Which pressure gives AlB3N4 (R3m) the wanted minimum direct gap

The target was a minimum direct gap of 0.44 eV for AlB3N4 (R3m), within 0.01 eV, reached by varying the pressure. The calculations used LDA in CP2K. All structures were taken from prior relaxations with rVV10. Runs were possible only at 0, 0.5, 1 and 1.5 GPa.

At 0 GPa, the first run gave 0.37 eV. An initial value below the target, obtained at the limit of the range, left settings on only one side to try. Next was 0.5 GPa: 0.43 eV. This was close enough to 0.44 eV to end the search. In total it took two runs.